This report covers a search for the strain along [11-20] under uniaxial stress that gives Ti2InC (P6_3/mmc) a density of 6.284 g/cm³ within 0.004 g/cm³, based on PBEsol calculations in GPAW. No settings other than 0, +0.75, +1.5 and +2.25 % can be run.

The initial calculation is made at 0 % and returns 6.311 g/cm³. The result so far is too high, and stretching a crystal usually lowers its density. On that basis the search continues with +0.75 %, which returns 6.283 g/cm³. That meets the target of 6.284 g/cm³ within the set tolerance, so no further runs are needed.